## Search over pressure for a set band gap of AlB7N8 (Fmm2)

The band gap of AlB7N8 (Fmm2) should come to 4.16 eV (tolerance 0.01 eV). The pressure is varied, and each setting is calculated with r2SCAN+D3(BJ) in GPAW. The available settings are 0, 0.5, 1 and 2 GPa, and no others can be run.

Starting at 0 GPa, the calculation gives 4.27 eV.

With the first run at the end of the range and the result too high, the search can only go one way. 0.5 GPa comes next and gives 4.24 eV.

A straight line through the last two runs reaches the target at about 1.83 GPa. The nearest available setting is 2 GPa, which gives 4.16 eV.

This meets the target of 4.16 eV. Search ends.